Among 12 crystals that contain tellurium, we look for one whose effective electron mass equals 0.58 mₑ within 0.02 mₑ. VASP 6.6.1 calculates the effective electron mass at the r2SCAN+D3(BJ) level for one candidate at a time. The table below lists the band gap of each candidate from earlier calculations.

```json
[
  {"candidate": "Bi4TeSe3S2 (Cm)", "band gap (eV)": 0.56},
  {"candidate": "In2TeSe (P6_3mc)", "band gap (eV)": 0.58},
  {"candidate": "TeI (C2/m)", "band gap (eV)": 0.93},
  {"candidate": "InTe (P6_3/mmc)", "band gap (eV)": 0.69},
  {"candidate": "SiGeBi2Te6 (P31m)", "band gap (eV)": 0.79},
  {"candidate": "TeH5C9ClO (P-1)", "band gap (eV)": 1.00},
  {"candidate": "BiSbTe3 (R3m)", "band gap (eV)": 0.47},
  {"candidate": "TeH2O4 (P2_12_12_1)", "band gap (eV)": 2.29},
  {"candidate": "Bi6Te3Se4S2 (P-1)", "band gap (eV)": 1.17},
  {"candidate": "In2TeSe (Pmn2_1)", "band gap (eV)": 0.73},
  {"candidate": "Bi3SbTeSe3S2 (Cm)", "band gap (eV)": 0.53},
  {"candidate": "Al2Ga6TeSe7 (P3m1)", "band gap (eV)": 0.84}
]
```

For crystals that contain tellurium, earlier results link a larger band gap to a larger effective electron mass in most cases, and the search follows this trend.

The first candidate is In2TeSe (P6_3mc), with an effective electron mass of 0.10 mₑ. The result falls short of the target. We move to a larger band gap and take Al2Ga6TeSe7 (0.84 eV), which yields 0.46 mₑ. A linear estimate places the target at about 0.93 eV in band gap, so we run TeI, whose band gap of 0.93 eV is nearest. The result is 0.32 mₑ. The result for TeI moves away from the target, against the rule of thumb, so band gap is not the only factor. The search continues. To raise the value, we pick a crystal with a larger band gap, Bi6Te3Se4S2 at 1.17 eV. It gives 0.17 mₑ. The value for Bi6Te3Se4S2 goes the wrong way despite its band gap. The rule of thumb has limits, and the search carries on. To raise the value, we pick a crystal with a larger band gap, TeH2O4 at 2.29 eV. It gives 0.57 mₑ. With 0.57 mₑ, TeH2O4 satisfies the target of 0.58 mₑ. We stop after five runs.